Finding the biaxial strain in the (110) plane that gives Sr2ZrSnO6 (P4/m) a desired mean nearest-neighbour distance

For Sr2ZrSnO6 (P4/m), the biaxial strain in the (110) plane is sought at which its mean nearest-neighbour distance comes to 2.166 Å, within 0.001 Å, by means of PBEsol calculations performed with VASP 6.6.1. Calculations are available only at -1, -0.5, 0, +0.5 and +1 %, so the answer can be given only in terms of these settings.

At 0 %, the initial run produces 2.173 Å.

The value obtained so far is too high, and since stretching a crystal usually moves its atoms apart, the next run was placed at -0.5 %, which gave 2.167 Å.

Since this agrees with the target of 2.166 Å within the tolerance, no further runs are needed.